Target: a density of 4.23 g/cm³ within 0.01 g/cm³ for GeO2 (P3_221). Variable: biaxial strain in the (0001) plane. Calculations: PBEsol, SIESTA. Restriction: the setting is limited to 0, +1, +2 and +3 %.

First result, at +1 %, is 4.30 g/cm³.

It is known that stretching a crystal usually lowers its density. With the value too high, the search moves to +2 %, which gives 4.23 g/cm³.

4.23 g/cm³ at +2 % is within the tolerance. Search finished after two runs.